At which biaxial strain in the (001) plane does the mean nearest-neighbour distance of In3SbAsP (Pm) reach 2.594 Å, within 0.002 Å? I answer this with PET-OMAD-S calculations in UPET. I can run calculations only at the following settings: -2, -1, 0, +1 and +2 %.

My first run is at 0 %. It gives 2.616 Å. Result so far: too high. It is known that stretching a crystal usually moves its atoms apart, which points to -1 %. That run gives 2.605 Å.

From a straight line through the last two points, the target lies at roughly -2.0 %. I use -2 % and get 2.595 Å. The value is close enough to 2.594 Å, so I end the search after three runs.